This entry documents a search for the strain along [010] under uniaxial stress at which Si2GeN4 (P1) attains a volume per atom of 11.138 Å³ (tolerance 0.004 Å³), using PBEsol in Quantum ESPRESSO. Results exist for the settings -0.5, 0, +0.5 and +1 % only. Intermediate settings were not computed.

At -0.5 %, the initial calculation yields 11.113 Å³. As stretching a crystal usually gives it more volume, and the value obtained so far was too low, the search continued with 0 %. The result was 11.140 Å³. This meets the target: at 0 %, the value is 11.140 Å³.